To identify which of 11 crystals that contain tantalum has a formation energy of -1.9941 eV/atom, within 0.0800 eV/atom, candidates are calculated singly with PBEsol in GPAW. The table lists the mean nearest-neighbour distance of the candidates, as obtained in earlier calculations.

\begin{tabular}{lr}
\hline
candidate & mean nearest-neighbour distance (Å) \\
\hline
ZrTaC2 (P4/mmm) & 2.26 \\
TaNb2VC4 (I-4m2) & 2.17 \\
HfTa2C3 (Cmcm) & 2.23 \\
TaAlO4 (C2/m) & 1.87 \\
TaAl5 (R-3c) & 2.74 \\
Ta2Al3Ni (P6\_3/mmc) & 2.57 \\
TaAlGe2O6 (Fm-3m) & 2.05 \\
KTaS3 (R3c) & 2.47 \\
Ta5Nb5Ge6 (Cm) & 2.62 \\
TaGe2 (Fddd) & 2.63 \\
SrTaNb2O6 (Amm2) & 2.04 \\
\hline
\end{tabular}

In earlier results for crystals that contain tantalum, the formation energy is mostly higher when the mean nearest-neighbour distance is larger. This relation is used to select the next candidate.

The first candidate is TaNb2VC4, with a calculated formation energy of -0.5788 eV/atom. The result is too high. The next candidate, SrTaNb2O6, has a smaller mean nearest-neighbour distance (2.04 Å) and gives -2.3801 eV/atom. A linear estimate based on the last two results points to a mean nearest-neighbour distance of about 2.07 Å, and TaAlGe2O6, the nearest remaining candidate at 2.05 Å, yields -1.9796 eV/atom. This matches the target within the tolerance, so this crystal is the one sought.